This search looks for the number of layers that gives PbBr2 (Cmce) an ionisation energy of 7.337 eV. The tolerance is 0.009 eV. Each run uses r2SCAN in VASP. All structures had first been relaxed with rev-vdW-DF2. The search is limited to 1, 2, 3 and 4 layers. Runs cannot be made at any other setting.

A first calculation at 3 layers gives 7.178 eV.

Too low so far. To find the direction, the next run is at 4 layers. The result is 7.155 eV.

The last step went the wrong way. The next run is at 2 layers, on the other side. It gives 7.228 eV.

The target is still ahead in the same direction. The next setting is 1 layer. It yields 7.341 eV.

That is close enough to 7.337 eV. No further runs are needed.